**Screening crystals of three elements for a target effective hole mass**

This search aimed to find, among 11 crystals of three elements, one whose effective hole mass came within 0.20 mₑ of 6.39 mₑ. Each candidate was calculated in turn with PBEsol+U using VASP 6.6.1. Earlier calculations had provided the band gap for every candidate. These values are given in the following table.

| candidate | structure | band gap (eV) |
|---|---|---|
| Ti3GeO8 | P2/m | 1.928 |
| AlAuS2 | I-42d | 0.729 |
| CrIn6O12 | R-3 | 1.006 |
| MgAs2O6 | C2/m | 2.251 |
| Mg3Sn2O5 | I4/mmm | 0.986 |
| NaCrSe2 | R-3m | 0.461 |
| Hf3GeO8 | P2/m | 2.477 |
| Pb2SeS | P3m1 | 1.053 |
| MgZnO2 | P-6m2 | 2.168 |
| Na2MoO4 | spinel | 4.791 |
| Zn5PbS6 | P3m1 | 0.546 |

For crystals of three elements, a larger band gap had mostly coincided with a larger effective hole mass in earlier results, so candidates were selected with this in mind. The search began with MgAs2O6, which gave 3.03 mₑ. To bring the value up, the search moved to a larger band gap: Na2MoO4, with 4.791 eV, gave 6.38 mₑ. It was thus the crystal the search had aimed at, and no further candidates were examined.